This part of the data set records a search for the share of Ta replaced by Hf that brings the density of TaC (rock salt) to 14.06 g/cm³, to within 0.10 g/cm³, using calculations with PBE in VASP 6.6.1. Calculations in this data set can be run only at 0, 33.3, 66.7 and 100 %, and no intermediate settings are available.

The search begins at 66.7 %, where the result is 13.20 g/cm³. This is too low, and a single run does not show which way to move, so a second run is made at 100 %, which gives 12.61 g/cm³.

According to a linear estimate based on the last two runs, the target is reached at about 18 %. The nearest available setting is 33.3 %, where the result is 13.75 g/cm³. From a straight line through the previous two points, the target should lie at about 15 %. The run at 0 %, the closest setting available, returns 14.27 g/cm³. Although the target of 14.06 g/cm³ lies between the results of 0 % and 33.3 %, which are neighbours among the available settings, neither result is within the tolerance, so no setting was found. Of the two, 0 % is closer, at 14.27 g/cm³, and a straight line through both results reaches the target near 13 %.